Choosing the pressure that gives InGeSbTe4 (I-4m2) a target volume per atom

The task: find the pressure at which InGeSbTe4 (I-4m2) has a volume per atom of 27.9 Å³, give or take 0.2 Å³. Each trial is a PBEsol calculation run in the unnamed plane-wave code. The available settings are limited to 0, 2, 4, 6 and 8 GPa.

Our first try is at 0 GPa, and it comes out at 30.1 Å³.
So far the result is too high. Here it helps that pressure lowers the volume per atom. Following that, we move to 4 GPa, which gives 27.9 Å³.
This is within the tolerance, so the search ends here.